Finding the biaxial strain in the (0001) plane that gives Pt3Se5S (R3) the wanted mean nearest-neighbour distance

We want to find the biaxial strain in the (0001) plane that brings the mean nearest-neighbour distance of Pt3Se5S (R3) to 2.5033 Å, within 0.0030 Å. The mean nearest-neighbour distance is calculated with PBE+D3(BJ), using VASP. Calculations can be run only at the following settings: -3, -1.5, 0, +1.5 and +3 %.

At 0 %, the first calculation gives 2.4760 Å.

The value so far is too low. Since stretching a crystal usually moves its atoms apart, the next run moves to +1.5 %, which gives 2.4896 Å.

A straight line through the last two runs reaches the target at about +3.0 %. The nearest available setting is +3 %, which gives 2.5042 Å.

That is within the accepted range of the target, so the search finishes here.